**AlN (wurtzite): setting the pressure by adjusting the isotropic strain**

The question was at which isotropic strain the pressure of AlN (wurtzite) reaches -9.9 GPa, to within 0.6 GPa. I've tried to answer it with LDA calculations in the unnamed code. I should mention that I'm limited to +0.6, +1.2, +1.8, +2.4 and +3 %, and runs at any other setting aren't possible.

At +1.2 %, the starting point, the result was -7.0 GPa.

So far the value had come out too high. As compressing the lattice raises the pressure, the sensible next step was +2.4 %, and that run gave -13.1 GPa.

Drawing a straight line through the last two results gives about +1.77 % for the target. The closest setting I could use was +1.8 %, and there the result was -10.2 GPa.

That falls within the tolerance, so no further runs were needed.

Below is a summary of each run mentioned above, kept in the order I ran them.

```
strain (%)  pressure (GPa)
1.2                   -7.0
2.4                  -13.1
1.8                  -10.2
```